Out of 11 crystals that contain magnesium, I looked for one with an effective electron mass of 0.35 mₑ, within 0.02 mₑ. Each candidate was calculated in turn using PBE in Quantum ESPRESSO 7.5.

For each of the candidates, the minimum direct gap is known from previous calculations. These values are given below.

```
candidate,structure,minimum direct gap (eV)
MgMoPb2O6,I4/m,2.02
Mg3ZnO4,Pm-3m,3.20
Mg2Zn5CdSe8,R3m,0.95
MgZnPbS3,Imm2,1.75
KMgSb,P4/nmm,1.28
Mg4Te3S,P-4m2,2.08
MgSc2SiO6,P-6m2,2.18
Mg2PCl,P3m1,1.80
CaMg2As2,P-3m1,1.54
Ca2MgZn2O5,R3m,1.49
MgZnSnO4,Pmma,1.41
```

In earlier results for crystals that contain magnesium, the minimum direct gap and the effective electron mass mostly rise together, with a larger minimum direct gap going with a larger effective electron mass, and this guided the choice. First, Mg2Zn5CdSe8 was calculated, and the result is 0.10 mₑ. The value is below the target, so the next candidate has a larger minimum direct gap. This is CaMg2As2 (1.54 eV), which gives 0.37 mₑ. Since this is within the tolerance, the search ended here with the crystal that was being looked for, having needed two runs.